# Adjusting the biaxial strain in the (001) plane to reach a target volume per atom in Ge2Sn2Te3Se (Pm)

The task is to find the biaxial strain in the (001) plane at which Ge2Sn2Te3Se (Pm) has a volume per atom of 29.33 Å³, within 0.04 Å³. For this, calculations are made with rev-vdW-DF2 in Quantum ESPRESSO 7.5. For this question, the settings at which runs can be carried out are -0.5, 0, +0.5 and +1 %, and no others.

First, the calculation is run at 0 %, giving 29.09 Å³. A value that is too low has been obtained. As stretching a crystal usually gives it more volume, the next run is made at +0.5 %. This run yields 29.33 Å³. This is within the tolerance, so the search is complete.